### Finding the strain along [110] under uniaxial stress that gives Ge2Sn3C (I-4m2) a chosen density

The question is at which strain along [110] under uniaxial stress the density of Ge2Sn3C (I-4m2) reaches 5.884 g/cm³. A tolerance of 0.005 g/cm³ is allowed. Calculations with PBEsol in GPAW answer it. The available settings are 0, +1.5, +3 and +4.5 %. No others can be used.

First run: at 0 %, the value is 5.976 g/cm³.
The value so far is too high. We know that stretching a crystal usually lowers its density. The next setting is therefore +3 %. It gives 5.915 g/cm³.
From the last two runs, a straight line gives about +4.5 %. We take +4.5 %, the nearest setting. It returns 5.883 g/cm³.
This is within the tolerance. The search ends.

All runs from the steps above are collected below in the order in which they were made.

| strain (%) | density (g/cm³) |
|---|---|
| 0 | 5.976 |
| 3 | 5.915 |
| 4.5 | 5.883 |